### Finding the biaxial strain in the (001) plane that gives Li4BrCl3 (C2/m) the minimum direct gap we want

You wanted to know at which biaxial strain in the (001) plane Li4BrCl3 (C2/m) has a minimum direct gap of 6.668 eV, to within 0.010 eV. I ran HSE06@PBE in GPAW 26.7.0 at several settings to find out. For the geometries, I used structures relaxed with PBEsol. Keep in mind that the calculations can only be done at -1.5, 0, +1.5 and +3 %.

At 0 %, the first result was 6.842 eV. The value was above the target, so I added a run at −1.5 % to see the direction. That gave 6.890 eV. That went the wrong way, so I tried +1.5 %, on the other side. It gave 6.763 eV. Going by a straight line through the last two points, about +3.7 % should hit the target. The nearest setting, +3 %, gave 6.669 eV. This lands close enough to the target of 6.668 eV, and the search ended after four runs.